This section determines the pressure at which the lattice parameter c of ZrTi4N5 (Immm) reaches 15.1206 Å, within 0.0050 Å. The answer is obtained from PBEsol calculations in VASP. The available runs are restricted to the settings 0, 1.5, 3 and 6 GPa.

Starting at 0 GPa, the calculation returns 15.1714 Å. It is known that pressure usually shortens the lattice parameters. With the present value too high, the appropriate next setting is 1.5 GPa, and it gives 15.1456 Å. The last two results, joined by a straight line, reach the target at roughly 3.0 GPa. At 3 GPa, the nearest available setting, the result is 15.1204 Å. This meets the target within the tolerance, and the search is concluded.